The task is to find, among 10 crystals of two elements, a crystal whose density is 13.2 g/cm³ to within 0.2 g/cm³. Each candidate is calculated separately using the unnamed plane-wave code with PBEsol. The candidates are listed below with their known values of mean atomic mass.

```
candidate    structure  mean atomic mass (u)
NaPt2      cubic Laves                 137.7
Al5Mo             R-3c                  38.5
RhRu            P4/mmm                 102.0
Cu3Au         P6_3/mmc                  96.9
SnC              I-4m2                  65.4
Nb2Te3            C2/m                 113.7
NbRh3       Cu3Au type                 100.4
BaSn3       Cu3Au type                 123.4
CaPd5           P6/mmm                  95.4
AgMo3           P4/mmm                  98.9
```

Earlier results for crystals of two elements show that those with a higher mean atomic mass mostly have a higher density, and I used this to guide my choice.

The first calculation, for RhRu, gives 12.6 g/cm³. The value is too low. So the next pick is Nb2Te3, whose mean atomic mass is higher, at 113.7 u. It gives 8.0 g/cm³. The rule of thumb failed for Nb2Te3, whose result moved away from the target. The mean atomic mass alone does not settle it, so the search continues. Since the result is too low, I moved to NaPt2, whose mean atomic mass is higher at 137.7 u. The result is 13.1 g/cm³. This is the crystal I was looking for, so the search ends after three runs.